The aim here is to find at which biaxial strain in its plane the band gap of WMoSe4 (single layer) comes to 1.156 eV, within 0.020 eV. I answer this with rSCAN calculations in GPAW. Calculations can be carried out only at the following settings: 0, +1, +2 and +3 %.

The initial calculation at 0 % resulted in 1.556 eV. Starting from an extreme setting gave a value that was too high. With every remaining setting on one side, +1 % was tried next, and the result was 1.459 eV. The last step moved in the right direction but not far enough, so I went on to +3 %, which gave 1.168 eV. The result agrees with the target within the tolerance, and the search was complete after three runs.